**Crystals that contain indium: crystal with a given band gap**

We seek, among 13 crystals that contain indium, one whose band gap is 1.136 eV within 0.100 eV, calculating the band gap of one candidate at a time with PBEsol in VASP. Candidates and their known mean atomic mass:

| candidate | mean atomic mass (u) |
|---|---|
| LuAl2InO6 (Cm) | 43.97 |
| Al2GaInAsP3 (Pm) | 50.79 |
| AlIn4Sb5 (Imm2) | 109.51 |
| Ga3InBiAs3 (Amm2) | 94.72 |
| Mg3Sc2Al3InO12 (Cm) | 26.22 |
| AlIn4P5 (I-4m2) | 64.11 |
| VInO4 (I4_1/a) | 38.29 |
| Mg2GaIn2Hg (Pm) | 91.43 |
| GaInN2 (Cmmm) | 53.14 |
| In3SbAs2 (P2/m) | 102.68 |
| AlIn2BSb4 (Cm) | 94.31 |
| Mg2InPd (F-43m) | 67.46 |
| GaInF6 (R-3) | 37.32 |

The choice is guided by earlier results for crystals that contain indium, in which those with a higher mean atomic mass mostly have a smaller band gap.

First candidate: AlIn4Sb5, with a band gap of 0.000 eV. The result falls short of the target. Next: AlIn2BSb4, whose mean atomic mass is lower (94.31 u). Result: 0.000 eV. Below the target, so the choice moves to a lower mean atomic mass. Mg2InPd (67.46 u) gives 0.000 eV. Too low, so a crystal with a lower mean atomic mass is next: Al2GaInAsP3, with mean atomic mass 50.79 u. It gives 1.093 eV. Al2GaInAsP3 meets the target with 1.093 eV, after four runs.